Finding a crystal of the desired volume per atom among crystals with the zinc-blende structure

Calculations with SevenNet-l3i5 in SevenNet were made one candidate at a time to find which of 8 crystals with the zinc-blende structure had a volume per atom of 29.70 Å³, with a tolerance of 0.70 Å³. The table below lists the mean atomic mass of the candidates, which was known before the search began.

| candidate | mean atomic mass (u) |
|---|---|
| CdO | 64.2 |
| MoC | 54.0 |
| AlN | 20.5 |
| TlBi | 206.7 |
| TiC | 29.9 |
| MgO | 20.2 |
| BP | 20.9 |
| RhGe | 87.8 |

Previous results had indicated that, among crystals with the zinc-blende structure, a higher mean atomic mass usually meant a larger volume per atom, and candidates were chosen with this in view.

The first crystal calculated was BP. Its volume per atom came out at 11.74 Å³.

The value lay below the target. The next candidate therefore had a higher mean atomic mass: RhGe, with 87.8 u, which gave 20.05 Å³.

The result fell short of the target, and a candidate with a higher mean atomic mass was chosen, TlBi at 206.7 u. This gave 44.28 Å³.

The search ended without a match. Taken together with the rule that had guided it, the results indicated that the desired crystal would have its mean atomic mass between 87.8 u and 206.7 u, yet none of the candidates still untried fell within that range. The nearest value obtained was that of RhGe, at 20.05 Å³.